## Crystals that contain oxygen: crystal with a given Young's modulus

Task: among 11 crystals that contain oxygen, find one with a Young's modulus of 157.6 GPa (tolerance 7.0 GPa). Method: MACE-MPA-0, in MACE 0.3.16, one candidate per run.

For each candidate, the volume per atom is already available from earlier calculations:

```
candidate	volume per atom (Å³)
NaSr6LiIr2O12 (R32)	14.32
Na7InO4 (Cmmm)	18.19
Ti2N2O (Cc)	10.66
Zn2Al3GaO8 (R-3m)	10.03
Ba2HfTiO6 (P4/mmm)	14.02
AlGaCO (P3m1)	12.41
ZrGeO4 (P4/nbm)	10.74
HfVO4 (Pc)	10.99
ScTaO4 (C2/m)	14.04
Na2In2SeO3 (Imm2)	17.20
AlGa2In3Cu6O12 (P-31m)	12.72
```

In earlier results for crystals that contain oxygen, the Young's modulus is mostly lower where the volume per atom is larger. This is used to select among the candidates.

First candidate: Na2In2SeO3, with a Young's modulus of 51.7 GPa. Too low, so a crystal with a smaller volume per atom is next: AlGa2In3Cu6O12, with volume per atom 12.72 Å³. It gives 118.6 GPa. The last two results, joined by a straight line, place the target near a volume per atom of 10.11 Å³. Zn2Al3GaO8, with 10.03 Å³, comes nearest and gives 233.1 GPa. The linear estimate for the volume per atom is about 11.80 Å³, and of the remaining candidates AlGaCO comes nearest, with 12.41 Å³. It gives 155.6 GPa. This crystal is the one sought, and the search ends.